# Which of the crystals of three elements has the band gap I want?

Here the task is to find, among 12 crystals of three elements, a crystal whose band gap is 1.862 eV, with a tolerance of 0.200 eV. Each candidate is calculated separately with WC, running GPAW. The crystal structures had been relaxed beforehand with a different method, PBE.

Each candidate comes with a known mean atomic mass, given in this table.

```
candidate                 mean atomic mass (u)
PbSb2O6 (R-3m)                           60.75
KMgF3 (cubic perovskite)                 24.08
Ti2TeS2 (I4_1md)                         57.49
Ta2Nb3N5 (Amm2)                          71.07
Ni4Pt2Si3 (Amm2)                         78.80
KAg3Se2 (C2/m)                           86.77
Si3GeO8 (P3)                             23.74
Ni2CuS4 (spinel)                         44.17
Hg2GeSe4 (I-4)                          112.81
AlInAs2 (R3m)                            72.91
SiGe3O8 (Cmmm)                           31.16
KSbS2 (R-3m)                             56.24
```

Within crystals of three elements, earlier results point to a trend: the mean atomic mass and the band gap mostly move in opposite directions. I choose the next candidate with this in mind.

To begin, I calculate Ni4Pt2Si3 and obtain a band gap of 0.000 eV. That is too low, so I turn to a crystal with a lower mean atomic mass: KSbS2, at 56.24 u. It gives 0.868 eV. From a linear estimate based on the last two results, the target should lie near a mean atomic mass of 30.41 u. The closest remaining candidate is SiGe3O8 (31.16 u). It gives 1.798 eV. That meets the target 1.862 eV within the tolerance, so the search ends with this crystal.